We look for the biaxial strain in the (001) plane at which the density of BaSn3Pb2O9 (P4/mmm) reaches 7.867 g/cm³, within 0.020 g/cm³, and answer this with MACE-MPA-0 calculations in MACE 0.3.16. At present the workflow accepts just the settings 0, +1, +2 and +3 %.

The first run, at 0 %, gives 8.194 g/cm³.

The result so far is too high. Since stretching a crystal usually lowers its density, the search moves to +1 %, which gives 8.086 g/cm³.

A linear estimate from the last two runs puts the target near +3.0 %. We run the nearest available setting, +3 %, and get 7.866 g/cm³.

The result matches 7.867 g/cm³ within the tolerance, and the search stops after three runs.

We list the runs from this report in the table below, keeping the order in which they were made.

```
strain (%)  density (g/cm³)
0                     8.194
1                     8.086
3                     7.866
```